This section shows how to search a set of 10 crystals that contain germanium for a minimum direct gap of 0.854 eV, within 0.100 eV. The minimum direct gap of each candidate is calculated in turn with r2SCAN in VASP. We start from earlier calculations, which provide the volume per atom of each candidate. The following table summarizes them.

<table>
<tr><th>candidate</th><th>structure</th><th>volume per atom (Å³)</th></tr>
<tr><td>LuTaSiGeO8</td><td>I-4m2</td><td>11.3</td></tr>
<tr><td>Ti2GePbO6</td><td>P4mm</td><td>13.2</td></tr>
<tr><td>Ge5Te3Se2</td><td>R-3m</td><td>24.8</td></tr>
<tr><td>Si11Ge</td><td>P-4m2</td><td>20.3</td></tr>
<tr><td>Zr6TiGeO16</td><td>C2</td><td>11.1</td></tr>
<tr><td>GeSe2</td><td>P6_222</td><td>34.7</td></tr>
<tr><td>MgGeSb2</td><td>Pna2_1</td><td>31.5</td></tr>
<tr><td>Zr3Ge3N8</td><td>P-6</td><td>14.8</td></tr>
<tr><td>ZnGeN2</td><td>R-3m</td><td>9.5</td></tr>
<tr><td>Zn3SiGe2N6</td><td>C2/m</td><td>9.2</td></tr>
</table>

Among crystals that contain germanium, a larger volume per atom has mostly gone together with a smaller minimum direct gap in earlier results. This helps us decide which candidate to try next. The first candidate is Ge5Te3Se2, with a calculated minimum direct gap of 0.217 eV. The result falls short of the target. Following the rule of thumb, we move to a smaller volume per atom and calculate Si11Ge, whose volume per atom is 20.3 Å³. The result is 0.837 eV. Its value matches the target of 0.854 eV within the tolerance, so this crystal is the one we sought.